# Formation energy of GeSe (Pnma) as a function of share of Se replaced by S

The aim is to find the share of Se replaced by S at which the formation energy of GeSe (Pnma) equals −0.3147 eV/atom to within 0.0070 eV/atom. Calculations were performed with rev-vdW-DF2 in VASP 6.6.1. Within this data set, the setting takes the values 0, 25, 50, 75 and 100 % only.

At 25 %, the first calculation yields −0.2824 eV/atom. Since the result exceeds the target and one run does not indicate the direction, a second calculation was made at 0 %. It yields −0.2501 eV/atom.

A linear estimate based on the last two runs gives about 50 %. Of the available settings, 50 % is closest. It yields −0.3174 eV/atom. With this result inside the tolerance, the search is complete. It required three runs.